For BaO (rock salt), the aim is to find the thickness of a film with (001) faces at which the electron affinity becomes 0.779 eV, within 0.006 eV. This was done with r2SCAN, using the unnamed plane-wave code. Keep in mind that we can run it at 5.5, 8.2, 11 and 13.7 Å, and at no other setting.

The first run was at 13.7 Å, with a result of 0.696 eV.

Next comes 8.2 Å, with a result of 0.777 eV. The reason for this choice is that the first run, at an end of the available settings, gave a value that was too low, which leaves only one side open.

That meets the target within the tolerance, so there was no need to go further. In all, the search used two runs.